Among 9 crystals that contain germanium, we look for one whose formation energy is −1.77 eV/atom, give or take 0.06 eV/atom, using PBEsol in VASP to calculate one candidate after another.

Each candidate's volume per atom has been calculated before. The values are as follows.

```
candidate,volume per atom (Å³)
WGeO5 (I4mm),16.18
Mg2Ge5SnO8 (Pm),13.42
Pd8SiGe3 (P-6m2),14.45
MgCdGe2O6 (Pmn2_1),9.87
GeCO4 (P1),12.47
Si3Ge7 (R3m),22.12
Ni5Pt3Si2Ge2 (P3m1),12.88
PtGe2 (Cmce),17.29
FeGe2 (I4/mcm),13.74
```

Within crystals that contain germanium, earlier results link a larger volume per atom to a higher formation energy in most cases. That link steers the choice. First up is Ni5Pt3Si2Ge2, which gives −0.44 eV/atom. The result is too high. Aiming lower, we pick a candidate with a smaller volume per atom, namely MgCdGe2O6 with 9.87 Å³, and obtain −1.81 eV/atom. This is the crystal the search was looking for, found after two runs.